Using PET-OMat-S in UPET, we calculated the density for one candidate at a time in order to find which of 10 crystals of space group P-43m reaches 2.99 g/cm³ within 0.10 g/cm³.

The mean atomic mass, which is already known for every candidate, is listed below.

```
candidate  mean atomic mass (u)
GaIn3Sb4                 112.65
MgZn3O4                   35.56
B4P3N                     18.77
Al4SbP3                   40.33
NaLi7O4                   11.30
Co4N                      49.95
B4SbAs3                   48.72
Mg3ZnTe4                  81.09
Mg3Cu3As4                 56.32
MgZn3Te4                  91.36
```

Earlier data for crystals of space group P-43m suggest that the mean atomic mass and the density vary together: where the mean atomic mass is higher, the density is mostly higher as well. The choice of candidates followed this pattern.

MgZn3Te4 was calculated first, with a density of 4.93 g/cm³. Since the value was too high, Mg3Cu3As4 was calculated next, its mean atomic mass of 56.32 u being lower. The result was 4.61 g/cm³. With the result above the target, the search moved to B4P3N, whose mean atomic mass is lower at 18.77 u, and obtained 3.04 g/cm³. This crystal thus satisfies the target of 2.99 g/cm³ and concludes the search.